In this example, runs with GLLB-SC in GPAW 26.7.0 are made at different settings of biaxial strain in the (001) plane until the minimum direct gap of Si3GeO8 (Cmmm) lies within 0.010 eV of 6.206 eV. All calculations used structures previously relaxed with PBEsol. Calculations are available only at the following settings: 0, +0.8, +1.6 and +2.4 %.

We begin at 0 %, which yields 6.416 eV.

An extreme setting was used first, and the value it produced is above the target. Because no setting lies further out, the search proceeds inward to +0.8 %, which gives 6.307 eV.

A linear estimate gives about +1.54 %. The next run uses the nearest available setting, +1.6 %, and yields 6.210 eV.

This agrees with the target of 6.206 eV to within the tolerance, which ends the search after three runs.